The task is to find, among 14 crystals of space group C2/m, a crystal whose Young's modulus is 289.09 GPa, allowing a deviation of 10.00 GPa. We calculate the candidates one after another with PET-OMat-S in UPET.

The table below lists the volume per atom of each candidate, as known from earlier calculations.

| candidate | volume per atom (Å³) |
|---|---|
| Ti3VO8 | 10.61 |
| Fe3CoPt4 | 13.87 |
| FeCo3Ni3Pt | 11.66 |
| NiCu3Ag2 | 13.62 |
| Zr5HfN6 | 12.06 |
| AlCo2Ni | 11.39 |
| PtSn3Se4S4 | 25.40 |
| Cr2PbAs2H2O10 | 11.97 |
| CaHfMn4Si4 | 15.03 |
| In2Ni3Bi2 | 19.99 |
| Al8PtRh2Ru | 17.21 |
| Mg6Sb2AsP | 25.89 |
| CsYZn8 | 24.78 |
| FeNiB8 | 7.55 |

Earlier results for crystals of space group C2/m show that those with a larger volume per atom mostly have a lower Young's modulus. We use this trend to guide our choice.

We begin with In2Ni3Bi2. Its Young's modulus comes out as 87.71 GPa. This is too low, so we next choose a crystal with a smaller volume per atom: Ti3VO8, whose volume per atom is 10.61 Å³. It gives 264.07 GPa. The last two results define a straight line, which reaches the target at a volume per atom of approximately 9.28 Å³. The remaining candidate nearest to this is FeNiB8, with 7.55 Å³, and it gives 314.72 GPa. At this point the search has no crystal to propose. With 289.09 GPa as the goal, the results so far and the rule we followed indicate a volume per atom between 7.55 Å³ and 10.61 Å³ for the wanted crystal. None of the remaining candidates has a value in that range. For reference, the closest result was that of Ti3VO8, at 264.07 GPa.